# Films with (11-20) faces: locating a crystal with a chosen ionisation energy

We look among 10 films with (11-20) faces for one with an ionisation energy of 4.06 eV, within 0.07 eV. The ionisation energy is calculated for one candidate at a time, with RPBE in GPAW. The crystal structures were relaxed with PBE beforehand. Known values of band gap from earlier calculations:

| candidate | crystal structure | film | band gap (eV) |
|---|---|---|---|
| Ge(11-20) | P6_3/mmc | 16.2 Å, H-capped | 0.6 |
| ZnBeSe2(11-20) | P3m1 | 5.8 Å | 2.9 |
| GaAlN2(11-20) | P3m1 | 4.8 Å | 1.6 |
| TiSiC2(11-20) | P3m1 | 9.7 Å | 0.9 |
| GaAlSb2(11-20) | P3m1 | 11.0 Å | 1.0 |
| LaLuO3(11-20) | – | 8 Å, La at the surface | 2.6 |
| Al2PN(11-20) | R3m | 6.9 Å | 1.4 |
| InCuSeS(11-20) | R3m | 4.0 Å | 1.5 |
| GaInAs2(11-20) | P3m1 | 8.4 Å | 1.2 |
| RbAsF6(11-20) | R-3 | 11.7 Å | 5.1 |

The choice follows a trend from earlier results for films with (11-20) faces: where the band gap is larger, the ionisation energy is mostly higher. First, GaAlN2(11-20): the ionisation energy is 5.30 eV. Too high, so a crystal with a smaller band gap is tried: Ge(11-20), at 0.6 eV, which gives 4.10 eV. This crystal is the one sought, and the search stops.